We have 14 crystals that contain silicon and want the one whose Fermi velocity is 10.37 ×10⁵ m/s, give or take 0.20 ×10⁵ m/s. Using HSE06 in the unnamed code, we compute the Fermi velocity candidate by candidate.

We start from the known mean atomic mass of each candidate:

| candidate | mean atomic mass (u) |
|---|---|
| Pt2Si (I4/mmm) | 139 |
| NiIrSi2 (Pmm2) | 77 |
| AuSi (NiAs type) | 113 |
| NiSi2 (fluorite) | 38 |
| Cd2Si (antifluorite) | 84 |
| PtRhSi (half-Heusler) | 109 |
| TiSi (NiAs type) | 38 |
| PtSi2 (fluorite) | 84 |
| Zn2Si (antifluorite) | 53 |
| CoPtSi (half-Heusler) | 94 |
| PdPtSi (half-Heusler) | 110 |
| VSiO2 (R-3m) | 28 |
| Cu3Si (I4/mmm) | 55 |
| PdSi2 (fluorite) | 54 |

The choice is guided by earlier results for crystals that contain silicon, in which those with a higher mean atomic mass mostly have a higher Fermi velocity.

Starting with PtSi2, we get 8.71 ×10⁵ m/s. Below the target, so we choose PdPtSi, whose mean atomic mass of 110 u is higher, and obtain 7.50 ×10⁵ m/s. PdPtSi does not follow the rule of thumb, as its result lies further from the target. So the mean atomic mass alone does not settle it, and we continue. Since the result is below the target, we pick Pt2Si, with a higher mean atomic mass of 139 u. Result: 12.60 ×10⁵ m/s. By a linear estimate, the target should sit at a mean atomic mass near 126 u. So we try AuSi, whose mean atomic mass of 113 u is closest, and obtain 10.56 ×10⁵ m/s. That is within the tolerance, so the search is over.